The mean nearest-neighbour distance of crystals that contain indium: locating a target value

The task is to find, among 11 crystals that contain indium, a crystal whose mean nearest-neighbour distance is 2.80 Å. A deviation of 0.04 Å is allowed. The calculations use LDA in GPAW 26.7.0, one crystal after another. The table lists the known mean atomic mass of each candidate.

```
candidate,structure,mean atomic mass (u)
AlInSbN,R3m,69
In2AsP,I-42d,84
MgInAg2,Heusler,89
Al2InAs3,P3m1,66
Zn2InAgSe4,Pm,84
AlIn3Sb4,P-43m,107
VInO4,Cmcm,38
YInAg4,F-43m,106
GaInP2,P3m1,62
InSbTeSe2,R3m,104
InB3P2N2,Pmm2,30
```

What do earlier results tell us? For crystals that contain indium, the mean nearest-neighbour distance is mostly larger when the mean atomic mass is higher. We pick candidates with this in mind. We start with VInO4. The result is 1.76 Å. The result lies below the target. So we turn to YInAg4, which has a higher mean atomic mass of 106 u. Its value is 2.86 Å. A straight line through the last two results puts the target at a mean atomic mass of about 102 u. Of the crystals left, InSbTeSe2 comes nearest, with 104 u. It gives 2.79 Å. This crystal meets the target of 2.80 Å. We stop after three runs.